Setting the mean nearest-neighbour distance of Ag2S (Cmcm) by biaxial strain in the (001) plane

Target: a mean nearest-neighbour distance of 2.4353 Å for Ag2S (Cmcm), to within 0.0006 Å, by varying the biaxial strain in the (001) plane. Calculations were done with r2SCAN in VASP. We can carry out calculations at -1.5, -1, -0.5 and 0 %, and at no other settings.

The first run, at 0 %, gives 2.4430 Å. So far the result is too high, and stretching a crystal usually moves its atoms apart. That points to −0.5 %, which gives 2.4401 Å. A straight line through the last two runs reaches the target at about −1.33 %. The nearest available setting is −1.5 %, which gives 2.4341 Å. Since −1.5 % and −0.5 % bracket the target, the next run is at −1 %, which gives 2.4372 Å. No setting meets the tolerance. The target of 2.4353 Å lies between the results for the neighbouring settings −1.5 % and −1 %, but neither is close enough. The closer is −1.5 %, at 2.4341 Å. A straight line between the two results reaches the target at about −1.31 %.

The full sequence of runs is set out below in the order in which they were made.

```
strain (%)  mean nearest-neighbour distance (Å)
0                                        2.4430
−0.5                                     2.4401
−1.5                                     2.4341
−1                                       2.4372
```